For Cu3Au (Cu3Au type), where does the volume per atom hit 12.597 Å³, to within 0.030 Å³, as we vary the pressure? We find out with EAM in LAMMPS 22 Jul 2025. We're limited here, because the only settings available for a run are 0, 4, 8 and 12 GPa.

The first run is at 0 GPa, and it comes out at 13.027 Å³. The value so far is too high, and since pressure lowers the volume per atom, the next setting to try is 8 GPa, which gives 12.598 Å³. That is within the tolerance of the target, so the search stops here.